## Finding the biaxial strain in the plane normal to [001] that gives S (P3_221) a target minimum direct gap

This page tracks a search for the biaxial strain in the plane normal to [001] that brings the minimum direct gap of S (P3_221) to 1.99 eV within 0.01 eV, with each run done in the unnamed plane-wave code at the PBEsol level. Only the settings -4.45, -1.26, 0 and +0.71 % are available for runs, so the search is limited to these.

The search begins at -4.45 %, where the value is 1.70 eV.
The first run used the setting at the very end of the range, and its result came out too low. That leaves only the settings on one side of it, so the next run used 0 %, which gave 1.95 eV.
Fitting a straight line through the two most recent results gives about +0.71 %, and the nearest setting, +0.71 %, yields 1.99 eV.
This lies within the tolerance of the target, so the search ends here, after three runs.